Finding the pressure at which CsPbI3 (cubic perovskite) reaches a target lattice parameter a

The task is to bring the lattice parameter a of CsPbI3 (cubic perovskite) to 6.16 Å, within 0.01 Å, by changing the pressure. Each run is a PBEsol+D3 calculation in GPAW 26.7.0. The choice is limited to 0, 0.5, 1 and 2 GPa. A run at a setting in between is not possible.

The first setting is 0 GPa. It gives 6.20 Å. So far the result is too high. Because pressure usually shortens the lattice parameters, the next setting is 1 GPa. It gives 6.11 Å.

Fit a straight line to the last two points. It predicts the target at about 0.44 GPa. So we try 0.5 GPa, which gives 6.15 Å. This meets the target. The search is over after three runs.

All runs described above are listed here in order.

| pressure (GPa) | a (Å) |
|---|---|
| 0 | 6.20 |
| 1 | 6.11 |
| 0.5 | 6.15 |